**Finding a suitable longitudinal speed of sound among crystals of three elements**

Among 11 crystals of three elements, we search for one whose longitudinal speed of sound equals 6.41 km/s to within 0.20 km/s. Each candidate is calculated in turn with SevenNet-l3i5+D3(BJ) in SevenNet 0.13.0. Earlier calculations provide the mean nearest-neighbour distance for all of the candidates, summarised in the table that follows.

| candidate | structure | mean nearest-neighbour distance (Å) |
|---|---|---|
| KAuO2 | P2_1/c | 2.180 |
| Sr3MgO4 | Pm-3m | 2.500 |
| ZrGeO4 | I4_1/amd | 1.823 |
| Na3AsSe3 | R3c | 2.642 |
| Rb3W2Cl9 | P6_3/mmc | 2.638 |
| GaIn4Sb5 | I-4 | 2.742 |
| AlIn2As3 | P3m1 | 2.552 |
| Mg4HgO5 | Immm | 2.094 |
| GaAlN2 | P3m1 | 1.909 |
| InAlSb2 | I-42d | 2.706 |
| AlAgS2 | I-42d | 2.326 |

Earlier results give a useful pointer here: among crystals of three elements, those with a larger mean nearest-neighbour distance tend, in most cases, to have a lower longitudinal speed of sound.

The first candidate is InAlSb2, and its longitudinal speed of sound comes out as 3.68 km/s. As the value is too low, the next candidate should have a smaller mean nearest-neighbour distance. For KAuO2, with 2.180 Å, the calculation gives 3.54 km/s. Against the guiding tendency, KAuO2 ends up further from the target, a reminder that the mean nearest-neighbour distance is not all that counts. We carry on. Being below the target, this result leads us to ZrGeO4, which has a smaller mean nearest-neighbour distance of 1.823 Å. The calculation returns 7.64 km/s. A linear estimate from the last two results suggests a mean nearest-neighbour distance near 1.930 Å. The closest remaining candidate is GaAlN2, with 1.909 Å, which yields 8.34 km/s. The result for GaAlN2 moved away from the target, against the rule of thumb, so the mean nearest-neighbour distance is evidently not all that matters. The search continues. Since the value is too high, we move to a crystal with a larger mean nearest-neighbour distance, namely Mg4HgO5 at 2.094 Å. Its result is 6.46 km/s. The value for Mg4HgO5, 6.46 km/s, lies close enough to 6.41 km/s, which concludes the search after five runs.